Target for this series: a minimum direct gap of 1.575 eV for GeS (Pnma), within 0.010 eV, by adjusting the biaxial strain in the (100) plane. Calculations are done with HSE06@PBE in GPAW. The structures used here are those obtained from a relaxation with rev-vdW-DF2. It should be recorded that runs were possible at -1.5, -1, -0.5 and 0 % and at no other settings.

The series began at 0 %, with a result of 1.764 eV.

Because the first run was made at the extreme setting and its result was too high, the search can proceed in one direction only. The run at -1 % followed and gave 1.579 eV.

The result agrees with the target of 1.575 eV within the tolerance, so no further runs are needed. The search took two runs.